# Finding the strain along [100] under uniaxial stress that gives Sr2H2BrCl (P4mm) the wanted transverse strain

At what strain along [100] under uniaxial stress does Sr2H2BrCl (P4mm) reach a transverse strain of 0.568 %, within 0.050 %? To find out, I run calculations with PBEsol in GPAW. For reference, the settings that can be run are -1.6, -0.8, +0.8 and +1.6 %. Values in between cannot be computed directly.

The run at +0.8 % comes out at -0.257 %. So far the result is too low. It is known that a crystal that is stretched in one direction usually shrinks across it. That points to -1.6 % as the next setting, and it gives 0.557 %. With this result inside the tolerance, the search is complete after two runs.